**Setting the pressure to obtain a given lattice parameter a for Pb6TeSe2S3 (P4/mmm)**

Using PBEsol in GPAW 26.7.0, we determine the pressure at which Pb6TeSe2S3 (P4/mmm) attains a lattice parameter a of 4.280 Å, to within 0.002 Å. We compute this quantity only at 0, 0.5, 1 and 2 GPa.

The first run, at 0 GPa, gives 4.293 Å.

With the current value too high, we turn to 0.5 GPa, because pressure usually shortens the lattice parameters. This run yields 4.280 Å. This meets the target: 0.5 GPa gives 4.280 Å.